We search among 12 crystals of space group P-3m1 for one with a transverse speed of sound of 4.825 km/s within 0.100 km/s, computing one candidate at a time with SevenNet-l3i5 in SevenNet. The mean atomic mass is already known for every candidate. The table lists it:

```
candidate   mean atomic mass (u)
SrCa2P2                       46
TaNbC2                        74
WMoN2                         77
Ba2SrTi3O9                    43
La2YAl3O9                     39
SrMg2Bi2                     111
In2NiPdSn4                   109
Ba2SrHf3O9                    69
HfAl4C4                       37
ZrMoN2                        54
Ba2SrZr3O9                    52
TaCrN2                        65
```

Among crystals of space group P-3m1, a higher mean atomic mass has mostly gone together with a lower transverse speed of sound in earlier results, and the search makes use of this.

The first candidate is TaCrN2, and its transverse speed of sound comes out as 3.457 km/s. Since the result is too low, we go to a lower mean atomic mass: HfAl4C4, at 37 u, gives 4.766 km/s. This crystal matches the target of 4.825 km/s, and the search stops after two runs.